### Finding the biaxial strain in the (001) plane that gives SiO2 (rutile) a target birefringence

Using Quantum ESPRESSO 7.5 at the PBEsol level, we search for the biaxial strain in the (001) plane that brings the birefringence of SiO2 (rutile) to 0.035 within 0.001. Within this study, simulations are restricted to -0.75, 0, +0.75 and +1.5 %.

A first calculation at 0 % returns 0.048. This is too high, and one run does not indicate the direction, so a second run at -0.75 % follows. It gives 0.053. A straight line through the last two runs reaches the target near +1.95 %. The nearest available setting, +1.5 %, gives 0.035. This lies within the tolerance of the target, so the search ends after three runs.